Which pressure brings the density of LuPO4 (I4_1/amd) to 6.696 g/cm³, within 0.030 g/cm³? PET-OMAD-S calculations in UPET are made at several settings to find out. The available settings are limited to 0, 5, 10 and 15 GPa.

The search starts at 0 GPa, which gives 6.379 g/cm³. It is known that pressure raises the density. The value so far being too low, 10 GPa was chosen next and gave 6.867 g/cm³. By a straight line through the two latest values, the target lies at about 6.5 GPa. At 5 GPa, the nearest setting, the result is 6.707 g/cm³. This lies within the tolerance of the target, so the search ends.